Among 14 crystals of space group P3m1, one with a maximum zone-centre phonon frequency without LO shift of 261 cm⁻¹, within 30 cm⁻¹, is sought. Calculations with SevenNet-l3i5 in SevenNet are run one candidate at a time. The mean nearest-neighbour distance of every candidate is known from earlier calculations. We list them below.

| candidate | mean nearest-neighbour distance (Å) |
|---|---|
| Li2BrCl | 2.4354 |
| GaCuSO | 2.1230 |
| AgSbTeSe | 2.9587 |
| AlCoCuIr | 2.5417 |
| HfMoC | 2.1608 |
| Cu9AuSn2 | 2.5980 |
| LaSc2AlO6 | 2.1424 |
| Si5SnC6 | 1.9108 |
| ZrWC | 2.1677 |
| Al3NiPt | 2.5028 |
| TaNbVN3 | 2.1435 |
| GeSn2C5 | 1.7975 |
| TiNbC | 2.1491 |
| Co2Ni2GeSn | 2.4302 |

Earlier results for crystals of space group P3m1 show a trend. Those with a larger mean nearest-neighbour distance mostly have a lower maximum zone-centre phonon frequency without LO shift. We use this to guide the choice. The first candidate is Al3NiPt. Its maximum zone-centre phonon frequency without LO shift comes out at 357 cm⁻¹. The result is above the target. The next choice is Cu9AuSn2, with a larger mean nearest-neighbour distance of 2.5980 Å. It gives 267 cm⁻¹. This crystal meets the target. The search took two runs.